Calculations with BLYP+D3(BJ) in SIESTA are used to search 13 crystals of three elements for one with a minimum direct gap of 1.30 eV, within 0.10 eV. Only one candidate is calculated at a time.

Earlier calculations provide the volume per atom for every candidate, as given in the following table.

| candidate | structure | volume per atom (Å³) |
|---|---|---|
| MgHg4S5 | I-4m2 | 24.9 |
| KNaH2 | P4/mmm | 17.0 |
| SrSnO3 | cubic perovskite | 14.0 |
| In2SeS | R3m | 28.1 |
| NaNO2 | Imm2 | 12.9 |
| Ga4Se3S | R3m | 23.8 |
| AlGa5N6 | Cm | 11.5 |
| Zn5TeSe4 | I-4m2 | 24.2 |
| Ba2PI | R-3m | 39.8 |
| Ag3PS4 | I-42m | 21.7 |
| Ga2SeS | P6_3mc | 23.0 |
| SrCaH4 | Pmc2_1 | 12.7 |
| Ca2PI | R-3m | 28.1 |

Among crystals of three elements, a larger volume per atom has mostly been found to go with a smaller minimum direct gap. The choice of candidates is guided accordingly. The first candidate is AlGa5N6, and its minimum direct gap is found to be 2.21 eV. This is too high, so a crystal with a larger volume per atom is taken next: KNaH2, whose volume per atom is 17.0 Å³. It gives 2.85 eV. For KNaH2, the value departs from the target instead of approaching it, which shows that the volume per atom is not the only factor. The search goes on. A value above the target calls for a crystal with a larger volume per atom. The choice falls on In2SeS (28.1 Å³), which yields 0.29 eV. Drawing a straight line through the two most recent results places the target near a volume per atom of 23.7 Å³. The candidate closest to this is Ga4Se3S (23.8 Å³), which yields 0.54 eV. This is too low, so a crystal with a smaller volume per atom is taken next: Ag3PS4, whose volume per atom is 21.7 Å³. It gives 1.38 eV. Since the target of 1.30 eV is met within the tolerance, this crystal is taken as the answer.